The question here is simple: which biaxial strain in the (0001) plane gives Zr4Al3 (P6/mmm) a density of 5.58 g/cm³, to within 0.02 g/cm³? We answer it step by step with PBEsol calculations in SIESTA. Only the following settings are available for the runs: -2.4, -1.2, 0, +1.2 and +2.4 %.

A first run at 0 % returns 5.48 g/cm³. At the moment the value is too low. It helps to recall that stretching a crystal usually lowers its density. Following this, we choose -1.2 %, and the result is 5.57 g/cm³. This lies within the tolerance, so the search is finished after two runs.